SrMn7O12 (Im-3): the biaxial strain in the (001) plane required for a specified density

The question addressed here was at which biaxial strain in the (001) plane the density of SrMn7O12 (Im-3) would equal 5.494 g/cm³ to within 0.008 g/cm³. It was answered with r2SCAN calculations in VASP. The grid of settings comprised -3, -2, -1 and 0 % only.

The search began at -2 %, where the value was 5.551 g/cm³.

The value obtained so far was too high. Since stretching a crystal usually lowers its density, the next run used -1 %, which gave 5.497 g/cm³. This met the target: at -1 %, the value was 5.497 g/cm³, after two runs in total.